# Determination of the biaxial strain in the (001) plane at which WMoN2 (Pnnm) attains a specified volume per atom

Calculations with PET-OMat-S in UPET 0.3.1 are carried out at several values of the biaxial strain in the (001) plane until the volume per atom of WMoN2 (Pnnm) lies within 0.02 Å³ of 10.02 Å³. Calculations are available at the following settings only: -1.6, -0.8, 0, +0.8 and +1.6 %.

Starting at +1.6 %, one obtains 10.32 Å³. It is known that stretching a crystal usually gives it more volume. With the current value too high, the appropriate next setting is therefore 0 %, giving 10.11 Å³. A straight line through the last two runs reaches the target at about -0.69 %. The nearest available setting, -0.8 %, gives 10.01 Å³. This falls within the tolerance of the target, so the search ends.